## Among films that contain nitrogen, a crystal with the wanted ionisation energy

We are looking among 13 films that contain nitrogen for one with an ionisation energy of 5.659 eV, to within 0.090 eV. Each candidate is calculated separately with PBEsol in VASP. Before these calculations, all structures had been relaxed with PBE. The table below lists the band gap of each candidate, taken from earlier calculations.

| candidate | crystal structure | film | band gap (eV) |
|---|---|---|---|
| ScAlN2(11-20) | P3m1 | 6.7 Å | 2.24 |
| Si2N2O(010) | Cmc2_1 | 5.5 Å | 2.51 |
| AlN(10-10) | wurtzite | 8.1 Å | 2.50 |
| InN(11-20) | wurtzite | 5.4 Å | 0.35 |
| Al2InN3(11-20) | – | 10 Å, In at the surface | 1.10 |
| GaN(10-10) | wurtzite | 13.9 Å | 1.45 |
| Ge2SnN4(010) | P2_1/m | 8.1 Å | 0.16 |
| BN(11-20) | wurtzite | 12.8 Å | 3.95 |
| ZnGeN2(010) | Pna2_1 | 9.7 Å | 1.50 |
| Sc2GaN3(10-10) | P-3m1 | 10.9 Å | 1.05 |
| Ga2PN(11-20) | P3m1 | 7.1 Å | 1.00 |
| YAl6In2N9(11-20) | – | 10 Å, Y at the surface | 1.44 |
| Sc3AlN4(010) | C2/m | 7.8 Å | 0.61 |

To pick candidates we lean on earlier results for films that contain nitrogen: those with a larger band gap mostly have a higher ionisation energy.

First up is InN(11-20), with a result of 5.254 eV. Below target, so we go to Sc3AlN4(010), whose band gap is larger at 0.61 eV. Result: 3.534 eV. The value for Sc3AlN4(010) moved the wrong way, which shows that the band gap is not the whole story. We keep going. To bring the value up we choose a larger band gap: Si2N2O(010) has 2.51 eV and gives 6.416 eV. Fitting a straight line to the last two results gives an estimated band gap of 2.01 eV. ScAlN2(11-20), at 2.24 eV, is the best match left. It yields 4.429 eV. A straight line through the last two results puts the target at a band gap of about 2.41 eV. Of the candidates left, AlN(10-10) comes nearest (2.50 eV), and it gives 5.683 eV. This is close enough to the target of 5.659 eV, and the search ends with this crystal after five runs.